Calculations with PET-MAD-S 1.6, run in UPET 0.3.1, are used to find the strain along [010] under uniaxial stress that gives TiSi2 (Fddd) a volume per atom of 14.16 Å³ within 0.03 Å³. Only the settings -2.4, -1.2, 0, +1.2 and +2.4 % are available for runs.

At 0 %, the first calculation yields 13.85 Å³. It is known that stretching a crystal usually gives it more volume. With the current value too low, this points to +1.2 % as the next setting, which gives 14.00 Å³.

A straight line through the last two runs reaches the target at about +2.5 %. The nearest setting available is +2.4 %, which gives 14.14 Å³. This is within the tolerance, and the search ends here.